## Which of the crystals that contain hafnium has the wanted Debye temperature

This search covers 8 crystals that contain hafnium. The target is a Debye temperature of 260.6 K, within 6.0 K, and each candidate gets its own PET-MAD-S 1.6 run in UPET. We already have the mean nearest-neighbour distance of every candidate from earlier calculations. The table shows them.

| candidate | structure | mean nearest-neighbour distance (Å) |
|---|---|---|
| ZrHf4CN4 | R3m | 2.27 |
| Hf3Ti2N5 | C2/m | 2.18 |
| HfTiV4H8 | I-4 | 1.82 |
| Hf2SiC | Pmn2_1 | 2.36 |
| Hf4C3N | Pm-3m | 2.31 |
| ZrHf2N2 | P2/m | 2.28 |
| MgHfZn4 | F-43m | 2.71 |
| Hf2TaNbN4 | P3m1 | 2.21 |

In crystals that contain hafnium, a lower Debye temperature mostly goes with a larger mean nearest-neighbour distance, according to earlier results. This guides the search.

For ZrHf2N2, the first candidate, the Debye temperature is 411.3 K.

Too high. Next is MgHfZn4, whose mean nearest-neighbour distance is larger, at 2.71 Å. The result is 259.7 K.

That is the crystal we were after. The search ends.